**A Drude plasma energy target and a screen of crystals of space group P3m1**

Among 13 crystals of space group P3m1, which one reaches a Drude plasma energy of 7.41 eV, within 0.20 eV? Candidates are calculated one by one with PBEsol in VASP.

Earlier calculations give the Fermi velocity of every candidate, listed below.

<table>
<tr><th>candidate</th><th>mean Fermi velocity (×10⁵ m/s)</th></tr>
<tr><td>MnNiPt</td><td>3.031</td></tr>
<tr><td>Cu2AgRu</td><td>4.240</td></tr>
<tr><td>FeCo2Ni</td><td>3.024</td></tr>
<tr><td>HfNbSi</td><td>4.467</td></tr>
<tr><td>TiNbB</td><td>2.682</td></tr>
<tr><td>TiMoC</td><td>2.082</td></tr>
<tr><td>CuAgPt</td><td>8.479</td></tr>
<tr><td>TaWN</td><td>6.255</td></tr>
<tr><td>Cu2AgIr</td><td>4.931</td></tr>
<tr><td>AlCo</td><td>2.430</td></tr>
<tr><td>InAu2Sn</td><td>10.031</td></tr>
<tr><td>AlWAsC</td><td>6.569</td></tr>
<tr><td>TaNbGe</td><td>4.265</td></tr>
</table>

Among crystals of space group P3m1, a higher Fermi velocity mostly goes with a higher Drude plasma energy, at least in earlier results. That is a useful guide here.

For HfNbSi, the first candidate, the calculation gives 4.44 eV. With the last result too low, CuAgPt follows (Fermi velocity 8.479 ×10⁵ m/s, which is higher), and it gives 7.01 eV. The last two results, joined by a straight line, reach the target at a Fermi velocity of about 9.103 ×10⁵ m/s. So next is InAu2Sn, with 10.031 ×10⁵ m/s, giving 7.52 eV. It falls within the tolerance, so the crystal has been found.